### Candidates for a given net spin moment per atom from crystals that contain iron

The goal is to find, among 14 crystals that contain iron, a crystal with a net spin moment per atom of 1.265 μB. A deviation of 0.050 μB is accepted. The net spin moment per atom of each candidate is computed separately with PBEsol in SIESTA 5.4.2. Structural relaxation was done separately, using r2SCAN. The table below gives the density of states near the Fermi level of each candidate, taken from earlier calculations.

| candidate | structure | DOS within 0.2 eV of the Fermi level (states/eV per atom) |
|---|---|---|
| Ba2Fe2Se2OF2 | I4/mmm | 0.34 |
| SrLuFe2O5 | P4/mmm | 0.42 |
| Sr2FeO3 | Immm | 0.52 |
| MnFe2Pt5 | I4/mmm | 0.88 |
| BaSc2FeO6 | R-3 | 0.54 |
| Fe2PtPb | F-43m | 0.56 |
| Fe2CoPt5 | I4/mmm | 0.81 |
| FeHSeO | Pm | 0.43 |
| NbFePb2O6 | P4/mmm | 0.27 |
| InFe | P6/mmm | 0.76 |
| Sr2NbFeO6 | P4/mmm | 0.27 |
| BaZrFe2O6 | P4/mmm | 0.62 |
| Sr2TaFeO6 | P4/mmm | 0.25 |
| Ba2Fe2Se2Cl2O | I4/mmm | 0.40 |

Earlier results indicate a rule for crystals that contain iron. Those with a higher density of states near the Fermi level mostly show a larger net spin moment per atom. The search relies on this rule. The search begins with NbFePb2O6, which gives a net spin moment per atom of 0.403 μB. Too low, so we move to a higher density of states near the Fermi level. The candidate is BaZrFe2O6, at 0.62 states/eV per atom. The calculation yields 0.562 μB. The value is below the target. The next candidate needs a higher density of states near the Fermi level. MnFe2Pt5 has 0.88 states/eV per atom and gives 1.489 μB. From a linear estimate through the last two points, the target lies at a density of states near the Fermi level of about 0.82 states/eV per atom. Fe2CoPt5, at 0.81 states/eV per atom, comes closest and returns 1.257 μB. This crystal fulfils the target of 1.265 μB. The search is complete.